### Control of the strain along [100] under uniaxial stress to set the density of WMoSe2S2 (Pm)

We determine the strain along [100] under uniaxial stress at which the density of WMoSe2S2 (Pm) reaches 7.450 g/cm³ within 0.009 g/cm³, using PBE+D3(BJ) calculations in VASP. Calculations are available only at the following settings: 0, +1.5, +3 and +4.5 %.

The first setting, 0 %, yields 7.511 g/cm³. The current value is too high. Since stretching a crystal usually lowers its density, the next run uses +1.5 % and gives 7.447 g/cm³. This meets the target of 7.450 g/cm³ within tolerance, and the search stops.